**Screening films that contain cadmium for a target ionisation energy**

Which of 13 films that contain cadmium has an ionisation energy of 3.807 eV, within 0.100 eV? Candidates are calculated one at a time with PBE in VASP.

The table lists the mean nearest-neighbour distance for each candidate, taken from earlier calculations.

```
candidate          crystal structure    film  mean nearest-neighbour distance (Å)
CdZnS2(11-20)                   P3m1   4.0 Å                                2.326
CdSb4(010)                    P2_1/c  12.1 Å                                2.866
MgCdTe2(11-20)                  P3m1  11.4 Å                                2.793
Cd2HgTe3(100)                  I-4m2   7.1 Å                                2.823
CdHgSeS(11-20)                  P3m1   6.5 Å                                2.539
CdMoSnO6(11-20)                 P312   8.0 Å                                1.927
Zn2Cd2HgS5(11-20)                R3m   6.1 Å                                2.408
CdSiAs2(11-20)                   R3m   8.3 Å                                2.409
MnCdSe2(11-20)                   R3m   8.6 Å                                2.534
Zn4CdTeS4(11-20)                 R3m   4.0 Å                                2.324
Mg2ZnCdS4(11-20)                P3m1   4.0 Å                                2.352
Cd3Br4F2(100)                 I4/mmm  16.2 Å                                2.459
BaCd2Sb2(11-20)                P-3m1   9.7 Å                                3.005
```

For films that contain cadmium, the ionisation energy is mostly lower where the mean nearest-neighbour distance is larger, according to earlier results. The next candidate is chosen on this basis.

Run 1: CdZnS2(11-20), giving 6.264 eV. The result lies above the target, so the search moves to a larger mean nearest-neighbour distance. BaCd2Sb2(11-20), at 3.005 Å, gives 3.792 eV. This is the crystal being looked for. The search ends after two runs.